**Finding the biaxial strain in the (100) plane at which Ta2MnSnO8 (C2/m) reaches a target volume per atom**

The aim is the biaxial strain in the (100) plane at which Ta2MnSnO8 (C2/m) has a volume per atom of 14.598 Å³, to within 0.020 Å³. Calculations use PBEsol in GPAW. Runs are restricted to 0, +0.8, +1.6 and +2.4 %, and the search is confined to these settings.

At 0 %, the first calculation gives 14.365 Å³. It is known that stretching a crystal usually gives it more volume. Because the current value is too low, the next run used +0.8 % and obtained 14.487 Å³. A linear estimate puts the target at roughly +1.53 %, so the next run is at +1.6 %, the closest setting. It gives 14.610 Å³. Since the result is within the tolerance, the search ends.